To find the pressure at which Pt (fcc) attains a volume per atom of 14.88 Å³, within 0.04 Å³, we performed a series of r2SCAN calculations with GPAW 26.7.0. Since runs are possible only at 0, 5, 10 and 15 GPa, the answer is restricted to these values.

An initial calculation at 15 GPa yields 14.65 Å³.

It is known that pressure lowers the volume per atom. As the current result was too low, this pointed to 10 GPa as the next setting, and the run there gave 14.88 Å³.

The result is thus within the tolerance, and the search concluded after two runs in total.